Here we search for the biaxial strain in the (001) plane that brings the density of Zn2TeSe (Pm) to 5.607 g/cm³, to within 0.009 g/cm³. Each trial is a calculation with r2SCAN in VASP 6.6.1. Only -2.25, -1.5, -0.75 and 0 % are available as settings for the runs, and any answer must be chosen from among them.

At 0 %, the starting point of the search, the result is 5.485 g/cm³. With a value that is too low, we can use what physics tells us to pick the next setting. In this case stretching a crystal usually lowers its density, which points toward −0.75 %, and that setting gives 5.545 g/cm³. The last two runs define a straight line that crosses the target at around −1.53 %. At −1.5 %, the closest setting to that, the result is 5.606 g/cm³. The result lies within the tolerance, which means the search is finished. Reaching 5.607 g/cm³ took three runs.